## Finding a target mean nearest-neighbour distance among crystals of four elements

Which of 12 crystals of four elements has a mean nearest-neighbour distance of 2.8070 Å, within 0.0600 Å? The mean nearest-neighbour distance is calculated for one candidate at a time with PBE+D3(BJ) in CP2K. Each candidate's mean atomic mass is available in advance, as listed here.

```
candidate   structure  mean atomic mass (u)
CuBiH4O4         P2/m                  34.1
Ga3Sb2As4P        R3m                  78.3
Al2GaAsP2        P3m1                  43.4
AgBiH4O4         P2/m                  38.5
K4Zn3CdO6          P1                  40.1
CdHgTeSe         P3m1                 129.9
AlBAsN            R3m                  31.7
Cs2NaAlCl6      Fm-3m                  52.8
Bi2S2ICl       Pmn2_1                 107.4
InCuGeSe4         I-4                  81.0
BaBiSe2Br        I4mm                 116.8
AlIn3Sb3N        Pmm2                  93.8
```

For crystals of four elements, previous results link a higher mean atomic mass to a larger mean nearest-neighbour distance in most cases, which informs the next choice.

The search starts with Al2GaAsP2, which gives 2.3783 Å. The value is below the target, so Ga3Sb2As4P comes next. Its mean atomic mass, 78.3 u, is higher, and its result is 2.5054 Å. Since the value is below the target, a candidate with a higher mean atomic mass follows: AlIn3Sb3N, at 93.8 u. Result: 2.5615 Å. Too low. The next choice is Bi2S2ICl, whose mean atomic mass is higher at 107.4 u. It yields 2.7878 Å. This is the crystal that was looked for, after four runs.